The question was at which biaxial strain in the (0001) plane the mean nearest-neighbour distance of GaS (P6_3/mmc) comes to 2.353 Å, within 0.001 Å. We answered it with PBE+D3 calculations in GPAW 26.7.0. Runs can be performed at -2.25, -1.5, -0.75 and 0 %, and at no other setting.

The first run, at 0 %, gave 2.360 Å. So far the result is too high. It is known that stretching a crystal usually moves its atoms apart. The search therefore moves to −1.5 %. There the value is 2.346 Å. A linear estimate from the last two runs places the target near −0.75 %. We used the nearest available setting, −0.75 %, and obtained 2.353 Å. This meets the tolerance. In total, the search required three runs.

All runs are collected in the following table in chronological order.

| strain (%) | mean nearest-neighbour distance (Å) |
|---|---|
| 0 | 2.360 |
| −1.5 | 2.346 |
| −0.75 | 2.353 |